This search looks for the pressure that gives NiAg2Sn (Heusler) a lattice parameter a of 6.528 Å, within 0.010 Å. All runs use PET-OMat-S in UPET. The available settings are 0, 3, 6 and 12 GPa, and no others can be run.

We start at 12 GPa and get 6.304 Å. Running 6 GPa next gives 6.401 Å. The choice of side comes from the fact that pressure usually shortens the lattice parameters, and the value before it was too low.

From a straight line through the last two points, the target should be at roughly -1.9 GPa. At 0 GPa, the nearest setting, we get 6.521 Å. This is close enough to the target of 6.528 Å, which ends the search after three runs.